## Finding the pressure that sets the minimum direct gap of K3Bi (P6_3/mmc)

The question is at which pressure the minimum direct gap of K3Bi (P6_3/mmc) reaches 0.61 eV, within 0.02 eV. Calculations with HSE06@PBE in GPAW 26.7.0 answer it. The structures used here come from an earlier relaxation with PBEsol. Runs are available only at 0, 1, 2 and 4 GPa.

At 2 GPa, the first run gives 0.86 eV. This lies above the target. A single run cannot show the trend, so the next run is at 1 GPa. The result is 0.75 eV. From a straight line through the last two runs, the target lies at about -0.3 GPa. At 0 GPa, the nearest setting, the result is 0.61 eV. No further runs are needed. The tolerance is met.